For Ga2In3As5 (Cm), the biaxial strain in the (100) plane is sought at which the mean nearest-neighbour distance equals 2.529 Å to within 0.002 Å. Each run uses PBE in GPAW. Calculations are available only at -3, -2, -1 and 0 %.

A first calculation at 0 % gives 2.550 Å. So far the value is too high. The next setting, -1 %, is chosen on the side indicated by the fact that stretching a crystal usually moves its atoms apart, and it gives 2.539 Å.

A straight line through the last two runs reaches the target at about -1.9 %. The nearest available setting is -2 %, which gives 2.528 Å. This run is within the tolerance, and the search concludes after three runs.